## Selection of single layers with a given effective electron mass

We search 12 single layers for an effective electron mass of 0.373 mₑ, within 0.010 mₑ, calculating one candidate at a time with PBEsol+D3(BJ) in GPAW. The structures used here had been relaxed with r2SCAN+D3(BJ) in a previous step. For each candidate, the minimum direct gap from earlier calculations is given in the table.

```
candidate     minimum direct gap (eV)
GaSb3Te2SeS3                    0.642
PbI2                            2.849
SnSe2                           1.119
SnS2                            1.818
CdCl2                           4.054
InSe                            1.623
SiSeS                           1.497
Bi2Se3                          1.263
BiBr3                           3.045
BiTeI                           1.963
GeAsSe                          1.998
CdI2                            2.623
```

Among single layers, a larger minimum direct gap has mostly gone with a larger effective electron mass in earlier results, and the search uses this as a guide.

We start with BiBr3, which gives 0.504 mₑ.

This is too high, so a crystal with a smaller minimum direct gap is next: CdI2, with a minimum direct gap of 2.623 eV. It gives 0.466 mₑ.

Joining the last two results by a straight line gives about 1.590 eV as the minimum direct gap for the target. InSe, with 1.623 eV, is nearest among those left and gives 0.173 mₑ.

A linear estimate from the last two results places the target near a minimum direct gap of 2.306 eV. The closest remaining candidate is GeAsSe, at 1.998 eV, with 0.538 mₑ.

From a straight line through the two latest results, the target corresponds to a minimum direct gap of roughly 1.828 eV. Among the remaining crystals, SnS2 (1.818 eV) is closest. Its result is 0.368 mₑ.

This result lies within the tolerance, so this crystal is the one looked for.